The question is at which biaxial strain in the (001) plane the density of Cu (fcc) reaches 9.21 g/cm³, to within 0.01 g/cm³. We answer it by calculation with PBEsol in GPAW. It is worth stating the constraint explicitly: the only settings available for runs are -1, 0, +1 and +2 %.

Starting at -1 %, we find 9.27 g/cm³. The value so far is too high. Since stretching a crystal usually lowers its density, the next setting should lie on the side this indicates, and so we take 0 %, which gives 9.21 g/cm³. The result is close enough to the target of 9.21 g/cm³, and no further runs are needed.